### Screening crystals that contain phosphorus by Debye temperature

This entry searches 13 crystals that contain phosphorus for one whose Debye temperature is 1050.59 K to within 20.00 K. Candidates are calculated one after another with vdW-DF-C09, using SIESTA.

The table below lists the mean nearest-neighbour distance for each candidate, taken from earlier calculations.

\begin{tabular}{lrr}
\hline
candidate & structure & mean nearest-neighbour distance (Å) \\
\hline
GaBP2 & R3m & 2.087 \\
InBSbP & R3m & 2.213 \\
AlPSe4 & I-4 & 2.296 \\
LiZnP & half-Heusler & 2.475 \\
In2PN & P-4m2 & 2.316 \\
GaP & wurtzite & 2.375 \\
Mg3P2 & P-3m1 & 2.602 \\
InP & wurtzite & 2.565 \\
AlP & wurtzite & 2.382 \\
Al2PN & R3m & 2.043 \\
Li2SbPO6 & R-3 & 1.797 \\
GaBP2 & P3m1 & 2.096 \\
BP & wurtzite & 1.972 \\
\hline
\end{tabular}

Within crystals that contain phosphorus, previous results suggest that a larger mean nearest-neighbour distance usually comes with a lower Debye temperature, so the mean nearest-neighbour distance serves as a guide.

The first candidate is InBSbP, with a calculated Debye temperature of 342.66 K.

The value is too low, which points to a smaller mean nearest-neighbour distance. The next choice, BP at 1.972 Å, yields 1048.93 K.

The value is close enough to the target of 1050.59 K, so the search ends with this crystal.